Search for the share of Ga replaced by Al that gives Ga2InAs3 (I-4m2) a target lattice parameter a

The search concerns Ga2InAs3 (I-4m2): which share of Ga replaced by Al gives a lattice parameter a of 4.1022 Å, within 0.0005 Å? It is carried out with PBEsol in the unnamed plane-wave code. Runs can be performed at the following settings only: 0, 25, 50, 75 and 100 %.

The first run is made at 100 %. Result: 4.1053 Å. An extreme setting was used first and produced a result above the target. Only one side of the range is left to search. 50 % gave 4.0993 Å. A straight line through the last two runs reaches the target at about 74 %. The nearest available setting, 75 %, gives 4.1025 Å. With this, the target of 4.1022 Å is matched within the tolerance. The search ends here.